Setting the maximum zone-centre phonon frequency without LO shift of MgO (rock salt) by strain along [111] under uniaxial stress

We looked for the strain along [111] under uniaxial stress that brings the maximum zone-centre phonon frequency without LO shift of MgO (rock salt) to 387 cm⁻¹ (tolerance 1 cm⁻¹), calculating with PBEsol in Quantum ESPRESSO. The settings open to us are limited to 0, +0.5, +1 and +1.5 %.

At +1.5 % the result is 376 cm⁻¹. The opening run used the end setting and fell short. Only one side of the range is left to try, so the next run uses +1 %, giving 380 cm⁻¹. Drawing a straight line through the last two results suggests about +0.12 %. The nearest setting we can use is 0 %, giving 386 cm⁻¹. That is within the tolerance of the target, so the search stops here.